# Finding the biaxial strain in the plane normal to [001] that gives Cu (fcc) the pressure I want

To find the biaxial strain in the plane normal to [001] at which Cu (fcc) has a pressure of 1.7 GPa (within 0.2 GPa), I ran a series of r2SCAN calculations with the unnamed code. Only -3, -2.5, -2, -1.5, -1 and -0.5 % are available as settings for the runs.

At -2.5 %, the first result is 3.1 GPa. The value so far is too high, and since stretching a crystal lowers the pressure in it, the next setting to try is -1.5 %, which gives 1.7 GPa. The result is within the tolerance, which ends the search after two runs.